I wanted the pressure at which Sr2TiO4 (I4/mmm) has a lattice parameter a of 3.848 Å, to within 0.004 Å. To find it, I ran rigid-ion Morse in LAMMPS. I have 0, 2, 4 and 8 GPa to choose from when setting up runs, and nothing in between.

I began with 0 GPa and got 3.869 Å. The result so far is too high. Since pressure usually shortens the lattice parameters, I moved to 2 GPa, which gives 3.847 Å. Done: 2 GPa gives 3.847 Å, which is within tolerance, after two runs in total. For exactly 3.848 Å, interpolation between the runs gives about 1.91 GPa.